At which biaxial strain in the (001) plane does the mean nearest-neighbour distance of GaInP2 (Cm) reach 2.394 Å, within 0.001 Å? Calculations with PBEsol in VASP answer this. Only the values -1, -0.5, 0, +0.5 and +1 % can be sampled in the calculations.

The starting point is +1 %. It gives 2.408 Å. The value is too high at this point. We moved to 0 %, since stretching a crystal usually moves its atoms apart. The new value is 2.399 Å. From a straight line through the last two points, the target lies at about −0.56 %. The run at −0.5 % gives 2.394 Å. This is within the tolerance of the target. The search ends here.